The question is which of 10 crystals that contain niobium has a minimum direct gap of 1.51 eV, within 0.10 eV. The minimum direct gap is calculated with r2SCAN in Quantum ESPRESSO 7.5, one candidate at a time. The atomic positions and cell shapes had been optimized beforehand with PBE.

Each candidate's mean atomic mass, which is known in advance, appears in the following table.

| candidate | mean atomic mass (u) |
|---|---|
| LiNbO3 (Cmcm) | 29.6 |
| TaNbCu2O6 (R3) | 49.7 |
| Na2TaNbO6 (P4/mmm) | 41.6 |
| Li2TaNbS6 (R3) | 48.0 |
| TaNb3N4 (Pmm2) | 64.5 |
| NaNbO3 (R3m) | 32.8 |
| KNbO3 (R3m) | 36.0 |
| LiNbO3 (R-3) | 29.6 |
| Li2TaNbO6 (Amm2) | 38.4 |
| NaNbS2 (P6_3/mmc) | 45.0 |

For crystals that contain niobium, earlier calculations indicate that the minimum direct gap is mostly smaller where the mean atomic mass is higher. The search made use of this. For LiNbO3 (Cmcm), the first crystal calculated, the minimum direct gap is 3.86 eV. The result lies above the target, and the search moves to a higher mean atomic mass. For Li2TaNbS6 (48.0 u) the calculation yields 1.10 eV. Drawing a straight line through the last two points suggests a mean atomic mass of roughly 45.3 u, and NaNbS2, at 45.0 u, is the closest candidate left. Its value is 1.50 eV. This crystal is therefore the one that was sought, and the search ended there.